# Selecting from films with (110) faces that contain selenium by surface energy

The aim is to find which of 14 films with (110) faces that contain selenium has a surface energy of 0.302 J/m², to within 0.009 J/m². The surface energy is calculated for one candidate at a time with PBE in VASP. Previously calculated values of the mean nearest-neighbour distance are as follows for each candidate.

```
candidate	crystal structure	film	mean nearest-neighbour distance (Å)
ZrSeS(110)	Imma	5.3 Å	2.48
Ni3Se4(110)	C2/m	6.9 Å	2.33
Cd3Se2S(110)	Cmc2_1	12.7 Å	2.58
In2Se3(110)	Imm2	11.6 Å	2.57
Sb4Te3Se3(110)	C2/m	7.0 Å	2.71
InCuSe2(110)	I-42d	4.2 Å	2.46
ZrSnSe4(110)	Imma	8.2 Å	2.60
Pb2SeS(110)	P4/mmm	12.0 Å	2.81
GaAgSe2(110)	I-42d	6.4 Å	2.44
CuSe2(110)	Pa-3	8.7 Å	2.41
Na2Se(110)	antifluorite	19.3 Å	2.93
ZnSe(110)	zinc blende	8.1 Å	2.43
HgSe(110)	zinc blende	8.9 Å	2.63
AgSe(110)	zinc blende	10.5 Å	2.54
```

Among films with (110) faces that contain selenium, a larger mean nearest-neighbour distance has mostly gone with a lower surface energy in earlier results. The search uses this to pick the next candidate.

GaAgSe2(110) is tried first and gives 0.259 J/m².

Since this lies below the target, the next candidate is Ni3Se4(110), with a smaller mean nearest-neighbour distance of 2.33 Å. It gives 0.368 J/m².

A straight line through the last two results puts the target at a mean nearest-neighbour distance of about 2.40 Å. Of the candidates left, CuSe2(110) comes nearest (2.41 Å), and it gives 0.297 J/m².

That matches the target of 0.302 J/m², and the search stops after three runs.